I am looking for the biaxial strain in the (0001) plane at which the effective hole mass of W4SeS7 (P3m1) comes to 0.87 mₑ (within 0.01 mₑ), using PBE+D3(BJ) in VASP. I can only run calculations at the following settings: -1, -0.5, 0, +0.5 and +1 %.

At 0 % I get 0.82 mₑ. The value is below the target, and with a single point I cannot tell which way to move. I tried -1 % next and got 0.87 mₑ. With that, the target of 0.87 mₑ is met within the tolerance, after two runs in total.